### Finding the share of Y replaced by Hf that gives YB2 (P6/mmm) a chosen volume per atom

For YB2 (P6/mmm), the question is which share of Y replaced by Hf brings the volume per atom to 11.896 Å³, within 0.100 Å³. Runs with PBEsol in Quantum ESPRESSO settle it. Calculations are available only at the following settings: 0, 33.3, 66.7 and 100 %.

At 33.3 %, the starting point, the result is 11.074 Å³. The result falls short of the target. One run cannot show the direction, so we try 0 % as well and obtain 11.831 Å³. The target of 11.896 Å³ is thus met within the tolerance, and the search ends.